# Searching crystals of three elements for a target minimum direct gap

The aim is a minimum direct gap of 4.33 eV, within 0.10 eV, among 10 crystals of three elements. Each candidate gets its own PBE calculation in the unnamed code. For the structures, a prior PBEsol relaxation was used.

Candidates and their known mean atomic mass:

```
candidate       mean atomic mass (u)
Ge2TeSe (R-3m)                 87.96
Zn4Se3S (Cm)                   66.31
Cd4Se3S (Cm)                   89.83
TiSi2O6 (C2)                   22.23
MgGeO3 (R-3)                   28.99
MgSnO3 (R-3)                   38.20
ScAlN2 (R-3m)                  24.99
Si3GeO8 (C2/m)                 23.74
TaVO5 (Pm)                     44.56
Ag2CO3 (C2/m)                  45.96
```

Among crystals of three elements, a higher mean atomic mass has mostly gone with a smaller minimum direct gap in earlier results, so the choice is made with that in mind.

1. A first calculation on MgGeO3 returns 4.14 eV.
2. Since this falls short, a candidate with a lower mean atomic mass is chosen: ScAlN2 (24.99 u), which returns 2.57 eV.
3. So the rule of thumb fails for ScAlN2, whose result moved away from the target. Other factors besides mean atomic mass are at work, and the search continues. With the value too low, TiSi2O6 comes next for its lower mean atomic mass of 22.23 u, and it gives 4.37 eV.

Close enough to 4.33 eV. This crystal is the one, found after three runs.